### A target volume per atom among crystals of space group P4/mmm that contain nitrogen

Target: a volume per atom of 8.94 Å³, within 0.07 Å³, among 8 crystals of space group P4/mmm that contain nitrogen. Each candidate is calculated in turn using PBEsol in the unnamed plane-wave code. The mean atomic mass of each candidate is already known and is listed below.

```
candidate,mean atomic mass (u)
MgHf2IN3,78.60
V2Ni2N,46.66
ZrTi3N4,36.36
HfNbV2N4,53.66
ZrTiN2,41.78
TiCrN2,31.97
HfTi3N4,47.26
VCrCN,32.24
```

The choice is guided by earlier results for crystals of space group P4/mmm that contain nitrogen: where the mean atomic mass is higher, the volume per atom is mostly larger too. A first calculation, for ZrTiN2, gives 10.69 Å³. As the value is above the target, TiCrN2 is chosen next for its lower mean atomic mass of 31.97 u. It yields 8.92 Å³. The result is close enough to the target, and the search among crystals stops here.